Finding the pressure that gives Bi2SeO2 (I4/mmm) a chosen mean nearest-neighbour distance

At which pressure does the mean nearest-neighbour distance of Bi2SeO2 (I4/mmm) come to 2.5061 Å, within 0.0010 Å? We determine this with MACE-MPA-0 in MACE. The available settings are 0, 1.5, 3 and 4.5 GPa, and no others.

The first run, at 0 GPa, gives 2.5349 Å. So far the result is too high, and pressure usually brings the atoms closer together. The search therefore continues with 1.5 GPa and obtains 2.5247 Å. The last two runs, joined by a straight line, point to about 4.2 GPa. At 4.5 GPa, the nearest available setting, the result is 2.5057 Å. With this value inside the tolerance, no further run is needed.